## Which of the crystals of space group Pmm2 that contain carbon reaches the wanted lattice parameter a

Among 9 crystals of space group Pmm2 that contain carbon, the one with a lattice parameter a of 2.6549 Å, within 0.0100 Å, was sought by calculating one candidate after another with rev-vdW-DF2 in CP2K 2026.2.

The mean atomic mass, already known for each candidate, is listed in the following table.

```
candidate	mean atomic mass (u)
HfSiC2	57.65
SiPbC2	64.83
TaSiC2	58.26
SnGeSiC	57.86
NbWCN	75.69
ZrSiC2	35.83
TiSiC2	24.99
SiSnC2	42.70
TaWCN	97.70
```

Since earlier results for crystals of space group Pmm2 that contain carbon mostly pair a higher mean atomic mass with a larger lattice parameter a, candidates were chosen with this in mind.

NbWCN is taken first, and its lattice parameter a comes to 2.8600 Å.

To bring the value down, the search moves to a lower mean atomic mass and takes HfSiC2 (57.65 u), which gives 2.6543 Å.

This crystal meets the target within the tolerance and ends the search.